**Finding the pressure that gives K6Si2O7 (P2_1/c) a chosen density**

This section determines the pressure that brings the density of K6Si2O7 (P2_1/c) to 2.843 g/cm³ within 0.030 g/cm³. The calculations use r2SCAN in VASP. The calculations cover only the settings 0, 4, 8 and 16 GPa.

We begin at 0 GPa and obtain 2.624 g/cm³. The value so far is too low. Since pressure raises the density, the next run moves to 8 GPa, which gives 2.981 g/cm³. The last two runs, joined by a straight line, point to roughly 4.9 GPa. We choose 4 GPa, the nearest available setting, and find 2.823 g/cm³. With this value inside the tolerance, the search stops. It takes three runs in all.